### Choice of pressure to reach a specified lattice parameter c for AlMoB (Cmcm)

The aim is to find the pressure at which the lattice parameter c of AlMoB (Cmcm) reaches 3.065 Å, to within 0.003 Å. This is answered with SevenNet-l3i5 calculations in SevenNet. The available runs are restricted to 0, 5, 10 and 15 GPa.

The search begins at 0 GPa, where the value is 3.115 Å.

It is known that pressure usually shortens the lattice parameters. With the present value too high, the search therefore moves to 5 GPa, which returns 3.096 Å.

Fitting a straight line to the last two results puts the target at roughly 13.2 GPa. The closest setting that can be used is 15 GPa, and it gives 3.063 Å.

That lies within tolerance of the target of 3.065 Å, and the search stops after three runs.

The runs described above are listed in the table below in the order in which they were carried out.

```
pressure (GPa)  c (Å)
0               3.115
5               3.096
15              3.063
```